**Which strain along [0001] under uniaxial stress gives Al4InP5 (R3m) the right mean nearest-neighbour distance**

Here we're looking for the strain along [0001] under uniaxial stress that gives Al4InP5 (R3m) a mean nearest-neighbour distance of 2.4091 Å, within 0.0007 Å. The calculations are done with GFN1-xTB in tblite. We can only run it at -0.5, 0, +0.5 and +1 %, so those are the settings to pick from.

Our first run is at 0 %, and it comes out at 2.4141 Å.

The value so far is too high, and we know that stretching a crystal usually moves its atoms apart. That points us to -0.5 %, which gives 2.4094 Å.

This result meets the target within the tolerance, and with two runs made, we're finished.